Calculations with PBEsol in Quantum ESPRESSO are used to find the biaxial strain in the (001) plane at which Ni2PdRuGe4 (Pm) has a density of 9.080 g/cm³, to within 0.009 g/cm³. At settings other than -2.25, -1.5, -0.75 and 0 %, no runs could be done.

The search begins at 0 %, and the result there is 9.015 g/cm³. Up to this point the value was too low. It is known that stretching a crystal usually lowers its density, so the search moved to -0.75 % and obtained 9.079 g/cm³. The difference from the target is within the tolerance, and the search was complete after two runs.